Among 12 crystals that contain sulfur, I wanted to find one with a transverse speed of sound of 2.707 km/s, allowing 0.040 km/s. Rather than calculating all of them, I computed the transverse speed of sound with SevenNet-0 in SevenNet for one candidate after another. I list here the mean atomic mass of the candidates, a quantity already available for all of them.

```
candidate	structure	mean atomic mass (u)
Mg2TeS	P3m1	52.07
Pb2SeS	P4/mmm	131.36
AlGaCdS4	P2	48.19
KVS2	R3m	38.54
MgZnCd2S4	R3m	55.34
MnCd2NiS4	P3m1	58.34
CaHgSO	P6_3mc	72.18
Rb2Co3S4	Fmmm	52.89
MnCr4FeS8	F-43m	41.09
FeSO4F	C2/c	24.41
ScGa2InS6	R3	49.16
Zn3TeS2	P3m1	64.64
```

In earlier results for crystals that contain sulfur, the mean atomic mass and the transverse speed of sound have mostly moved in opposite directions, a higher mean atomic mass going with a lower transverse speed of sound. I follow this trend in picking the next candidate.

1. For CaHgSO, the first candidate, I obtain 2.192 km/s.
2. Since the value falls short of the target, the next candidate should have a lower mean atomic mass. I chose KVS2 (38.54 u) and obtained 2.698 km/s.

With this, I have found the crystal sought. The search took two runs.